**Target minimum optical phonon frequency: a search among crystals with the half-Heusler structure**

Which of these 8 crystals with the half-Heusler structure has a minimum optical phonon frequency of 257 cm⁻¹, to within 2 cm⁻¹? We find out by calculating candidates one after another with PET-OMat-S in UPET.

The mean nearest-neighbour distance for each candidate is already known from earlier calculations:

| candidate | mean nearest-neighbour distance (Å) |
|---|---|
| TiPtGe | 2.5932 |
| FeNiSb | 2.5410 |
| ZrPtGe | 2.6865 |
| NiMoSi | 2.4188 |
| HfPtGe | 2.6732 |
| MnNiSb | 2.5612 |
| CoMoSi | 2.4015 |
| TiGaAu | 2.6378 |

For crystals with the half-Heusler structure, earlier results point to a trend: as the mean nearest-neighbour distance goes up, the minimum optical phonon frequency mostly goes down. So a larger mean nearest-neighbour distance suggests a lower minimum optical phonon frequency, and we pick accordingly.

The first candidate is ZrPtGe, and its minimum optical phonon frequency comes out at 167 cm⁻¹. Below target, so on to CoMoSi, where the mean nearest-neighbour distance is smaller (2.4015 Å). It gives 257 cm⁻¹. That matches the target of 257 cm⁻¹, and the search ends with this crystal.